The search described below seeks the share of P replaced by N at which InP (zinc blende) has a volume per atom of 24.8 Å³, within 0.6 Å³, with every run done with PBE in the unnamed code. Runs are available at 0, 25, 50, 75 and 100 % and at no other settings, which means the setting in question can only be one of these.

The search begins at 25 %, where the result is 23.5 Å³.

As the result is too low and the direction of change is not yet known, the next run is placed at 75 %, which yields 18.4 Å³.

That step led in the wrong direction, and a run on the opposite side, at 0 %, yields 26.5 Å³.

The settings 0 % and 25 % sit next to each other and their results enclose 24.8 Å³, but both fall outside the tolerance. Of the two, 25 % comes closest, at 23.5 Å³. A straight line drawn between the results meets the target at roughly 14 %.

The following table gathers these runs, ordered as they were performed.

| share replaced (%) | volume per atom (Å³) |
|---|---|
| 25 | 23.5 |
| 75 | 18.4 |
| 0 | 26.5 |